Screening point defects in crystals that contain boron for a specified maximum gap near the Fermi level

The aim here is to identify, among 12 point defects in crystals that contain boron, a crystal whose maximum gap near the Fermi level equals 1.1 eV within 0.1 eV. Candidates are calculated one after another with PBE in GPAW 26.7.0.

The candidates, together with their distances to the site's neighbours from earlier calculations, are listed below.

```json
[
  {"candidate": "AgBS2", "crystal structure": "I-42d", "defect": "25% Pb", "mean distance to neighbours (Å)": 2.88},
  {"candidate": "B6As", "crystal structure": "R-3m", "defect": "Ge-doped, cell of 28 atoms", "mean distance to neighbours (Å)": 2.12},
  {"candidate": "Al2GaBAs4", "crystal structure": "Pm", "defect": "Ge-doped, cell of 32 atoms", "mean distance to neighbours (Å)": 2.58},
  {"candidate": "Na3BP2", "crystal structure": "P2_1/c", "defect": "Ge-doped, cell of 24 atoms", "mean distance to neighbours (Å)": 1.96},
  {"candidate": "Mg3B2S6", "crystal structure": "Pnnm", "defect": "8.33% Sb", "mean distance to neighbours (Å)": 2.74},
  {"candidate": "BAs", "crystal structure": "–", "defect": "Al-doped, sheet, cell of 32 atoms", "mean distance to neighbours (Å)": 2.36},
  {"candidate": "Ag3BO3", "crystal structure": "R-3c", "defect": "Hg-doped, cell of 28 atoms", "mean distance to neighbours (Å)": 2.45},
  {"candidate": "Al2B3As5", "crystal structure": "C2", "defect": "11.1% Ge", "mean distance to neighbours (Å)": 2.45},
  {"candidate": "B2SbAs", "crystal structure": "P-4m2", "defect": "Sn-doped, cell of 32 atoms", "mean distance to neighbours (Å)": 2.28},
  {"candidate": "BPO4", "crystal structure": "I-4", "defect": "Cd-doped, cell of 30 atoms", "mean distance to neighbours (Å)": 2.12},
  {"candidate": "AlGaBAs3", "crystal structure": "C222_1", "defect": "Si-doped, cell of 24 atoms", "mean distance to neighbours (Å)": 2.39},
  {"candidate": "BN", "crystal structure": "–", "defect": "Al-doped, sheet, cell of 32 atoms", "mean distance to neighbours (Å)": 1.74}
]
```

The choice is guided by a trend in earlier results for point defects in crystals that contain boron: those with a larger distance to the site's neighbours mostly show a smaller maximum gap near the Fermi level.

The first candidate is Mg3B2S6 with 8.33% Sb, for which the maximum gap near the Fermi level comes out as 1.5 eV. To lower the result, the search moves to a larger distance to the site's neighbours, selecting AgBS2 with 25% Pb (2.88 Å). The value obtained is 1.0 eV. The result matches the target of 1.1 eV, so this crystal is the one sought.